# Screening crystals that contain lanthanum for a given mean nearest-neighbour distance

Among 11 crystals that contain lanthanum, I searched for one whose mean nearest-neighbour distance equals 2.529 Å to within 0.030 Å, using PET-OMat-S calculations in UPET, one candidate at a time. The table below gives the known mean atomic mass for every candidate.

```
candidate          mean atomic mass (u)
KLaCr2O6 (P4/mmm)                    38
LaRhSn (P-62m)                      120
LaTa2AlS8 (Cm)                       65
La2Zn6Sn3 (P-62m)                    93
LaZnNi4 (P-6m2)                      73
LaNiSi2 (Cmcm)                       63
La2MnNiO6 (Fm-3m)                    49
LaEuP2O8 (I-4m2)                     40
LaAl3Ni (I4mm)                       56
LaYSc2O6 (I-42m)                     41
LaRh3 (R-3m)                        112
```

Earlier results for crystals that contain lanthanum show that those with a higher mean atomic mass mostly have a larger mean nearest-neighbour distance. I used this to guide the choice of the next candidate.

1. The mean nearest-neighbour distance of La2Zn6Sn3, the first candidate, is 2.782 Å.
2. The value is above the target. Moving to a lower mean atomic mass, I calculated LaZnNi4, whose mean atomic mass is 73 u, and found 2.534 Å.

With this result, the crystal meets the target value 2.529 Å, and no further candidates were needed.